Reaching a wanted mean nearest-neighbour distance in ZrTiPb2O6 (P4/mmm): a scan of the pressure

Calculations with LAK in VASP 6.6.1 are used to find the pressure at which ZrTiPb2O6 (P4/mmm) has a mean nearest-neighbour distance of 2.1542 Å, to within 0.0020 Å. The choice is limited to 0, 2.5, 5 and 7.5 GPa, because runs were possible only at these settings.

A first run at 5 GPa results in 2.1507 Å. Up to this point the value was too low. It is known that pressure usually brings the atoms closer together, so the search moved to 2.5 GPa and obtained 2.1600 Å. Settings 2.5 GPa and 5 GPa are neighbours, and their results bracket 2.1542 Å. Since neither result falls within the tolerance, no setting was found. The closest result, 2.1507 Å, belongs to 5 GPa. A linear estimate places the target at about 4.1 GPa.